Which of 14 crystals that contain hafnium has a formation energy of -3.056 eV/atom, to within 0.100 eV/atom? To answer this, the formation energy is calculated for individual candidates in turn, using PBEsol in ABINIT.

The mean atomic masses of the candidates are known beforehand and are tabulated below.

```
candidate      structure  mean atomic mass (u)
HfFeB              P-62m                 81.72
Zr3HfO8            P-4m2                 48.35
HfVN2              P-6m2                 64.36
HfMo3N4            P-6m2                 65.30
Mg2HfSnO6         P4/mmm                 44.18
Zr2HfSn3N8          C2/m                 59.22
ZrHfPb2O6           I4mm                 78.01
HfTa3NbC5           I4mm                 87.43
HfTaWC3             P3m1                 96.55
HfSiO4          I4_1/amd                 45.10
HfTiSi2O8          I-4m2                 34.21
HfTi2Pb3O9          P4mm                 69.32
LiHfTiBiO6            R3                 53.83
Zr2HfSi2PbO12         C2                 45.35
```

Among crystals that contain hafnium, a higher mean atomic mass has in earlier results mostly gone with a higher formation energy. The choice of candidates is guided accordingly.

The search begins with ZrHfPb2O6. Its formation energy is calculated as -2.559 eV/atom.

With the result too high, a candidate with a lower mean atomic mass is selected, namely HfTi2Pb3O9 at 69.32 u. It yields -2.450 eV/atom.

The result for HfTi2Pb3O9 moved away from the target, contrary to the rule of thumb. This indicates that the mean atomic mass is not the sole factor. The search continues. Since the result exceeds the target, the next candidate should have a lower mean atomic mass. This is Zr2HfSn3N8 (59.22 u), which gives -0.779 eV/atom.

The value for Zr2HfSn3N8 departs from the target in the direction opposite to that expected. Factors other than the mean atomic mass are therefore involved. The search is continued. To lower the result, the next crystal has a lower mean atomic mass: HfTiSi2O8, at 34.21 u. Its calculation gives -3.077 eV/atom.

This is the crystal that was sought, and the search ends.